## Searching crystals that contain thallium for a given minimum direct gap

In this exercise we search among 8 crystals that contain thallium for one whose minimum direct gap is 3.2 eV within 0.1 eV. Each candidate is calculated in turn with r2SCAN in the unnamed code. The crystal structures used here had been relaxed beforehand with another method, PBEsol. For each candidate we already know the mean atomic mass, as shown in the following table.

```
candidate   structure  mean atomic mass (u)
RbTlPb2I6      P4/mmm                   147
Tl2Pb3O5F2     I4/mmm                    96
KTlAs2F12         P-1                    39
Tl2BiSbTe4       C2/m                   156
In2TlP3          P3m1                    88
NaTlPb2I6      P4/mmm                   140
ScTlS2       P6_3/mmc                    78
KTlPb2I6       P4/mmm                   142
```

For crystals that contain thallium, earlier results indicate that mean atomic mass and minimum direct gap mostly run against each other. A higher mean atomic mass tends to mean a smaller value of minimum direct gap, and we let this steer the search. Beginning with NaTlPb2I6, we find 1.6 eV. The value lies below the target, so the next candidate should have a lower mean atomic mass. We take Tl2Pb3O5F2, with 96 u, and obtain 1.7 eV. We are below the target and therefore move to a lower mean atomic mass. For ScTlS2, at 78 u, we find 1.9 eV. Since the result is too low, we choose KTlAs2F12, whose mean atomic mass of 39 u is lower. The calculation gives 5.6 eV. We now check whether any candidate remains worth computing. The results collected so far, interpreted through the rule that guided the search, indicate that the wanted crystal has a mean atomic mass between 39 u and 78 u. Among the untried candidates there is none with a mean atomic mass in that range, so the search for 3.2 eV ends here after four runs. The closest value we reached was 1.9 eV, belonging to ScTlS2.